Calculations with PBE in GPAW are used to find out at which thickness of a film with (11-20) faces the surface energy of Si2GeC (P3m1) equals 0.27 J/m², to within 0.02 J/m². Calculations are possible at 5.2, 6.9, 8.7 and 10.4 Å. Settings in between these values are not covered.

The search starts at 5.2 Å, where the result is 0.55 J/m².

Because the first run was made at an extreme setting and came out too high, every remaining choice lies on one side of it. The workflow therefore moves to 6.9 Å, and this run returns 0.27 J/m². This value matches 0.27 J/m² within the tolerance, which ends the search.